**Search for the pressure that gives TaSbO5 (I4mm) a target minimum direct gap**

The question is at which pressure the minimum direct gap of TaSbO5 (I4mm) reaches 2.108 eV, within 0.020 eV. Calculations with PBE in VASP 6.6.1 answer it. The geometries come from a prior relaxation with PBEsol. No runs can be made at settings other than 0, 2.5, 5 and 7.5 GPa.

The first setting is 0 GPa. It yields 2.076 eV.

Step one took the extreme setting. The value came out too low. This leaves settings on a single side. 5 GPa is chosen next. The result is 2.200 eV.

The target is bracketed by 0 GPa and 5 GPa. A run at 2.5 GPa follows. It gives 2.157 eV.

The settings 0 GPa and 2.5 GPa are neighbours in the range. The target of 2.108 eV lies between their results. Neither result is within the tolerance. The closer one is 0 GPa, with 2.076 eV. A straight line between the two results reaches the target at about 1.0 GPa.